We need the strain along [001] under uniaxial stress that brings the birefringence of SrSe (rock salt) to 0.0148, within 0.0010. Runs are made with PBEsol in Quantum ESPRESSO. Runs are possible at -2.4, -1.2, 0, +1.2 and +2.4 % only.

Run 1 at 0 % gives 0.0000. Too low, and one point cannot show the trend. Second run at +1.2 %: -0.0063.

A linear estimate puts the target near -2.8 %. The run at -2.4 %, the nearest available, gives 0.0148. The target was 0.0148. This result is within the tolerance, so the search stops.

The table gives every run described above, in order of execution.

| strain (%) | birefringence, extraordinary less ordinary index |
|---|---|
| 0 | 0.0000 |
| 1.2 | -0.0063 |
| -2.4 | 0.0148 |